Finding a match in volume per atom among crystals that contain gallium

The question is which of 10 crystals that contain gallium has a volume per atom of 33.753 Å³, within 0.800 Å³. I calculated the volume per atom with revPBE in GPAW, one candidate at a time.

The mean atomic mass is already known for every candidate:

\begin{tabular}{lrr}
\hline
candidate & structure & mean atomic mass (u) \\
\hline
YAl2GaO6 & R3 & 30.86 \\
GaAlN2 & P-4m2 & 31.18 \\
GaInAs2 & P-4m2 & 83.60 \\
ScAlGaN3 & I4mm & 30.61 \\
Al2GaInO6 & R3 & 33.45 \\
GaIn2AsP2 & Cm & 72.71 \\
GaAl3N4 & Pm & 25.84 \\
GaInSbAs & R3m & 95.31 \\
AlGaInN3 & Imm2 & 42.26 \\
GaBi & zinc blende & 139.35 \\
\hline
\end{tabular}

Among crystals that contain gallium, the earlier data show mean atomic mass and volume per atom mostly rising together: a higher mean atomic mass usually means a larger volume per atom. The choice of candidates follows that. The first calculation is for YAl2GaO6. It gives 10.596 Å³. Since the result is below the target, I picked a crystal with a higher mean atomic mass, GaBi with 139.35 u, and got 34.293 Å³. This crystal fits 33.753 Å³, which means the search is over after two runs.